Selecting from single layers by target electron affinity

The aim is to find, among 12 single layers, one with an electron affinity of 4.57 eV, to within 0.10 eV. The electron affinity is calculated with r2SCAN+D3(BJ) in VASP, one candidate at a time. The geometries used were relaxed with PBE+D3(BJ) in advance. Earlier calculations supply the band gap for the candidates, tabulated here.

```
candidate  band gap (eV)
Na2SnH6O6          4.626
Bi2Se3             1.267
BiSbTeSe2          1.186
AsP                0.828
InBiSe3            0.856
Mg2SnBr6           3.169
Sn3Se2S4           1.269
PbO                2.807
Al2SeS             2.395
LiBiCl4            3.313
Sb2Te2S            1.053
Bi2TeSe2           1.533
```

The choice is guided by earlier results for single layers: where the band gap is larger, the electron affinity is mostly smaller.

Starting with Mg2SnBr6, the calculated electron affinity is 3.37 eV. As the value is below the target, Bi2TeSe2 is chosen next for its smaller band gap of 1.533 eV. It yields 4.63 eV. That matches the target of 4.57 eV within the tolerance, so this is the crystal looked for, found after two runs.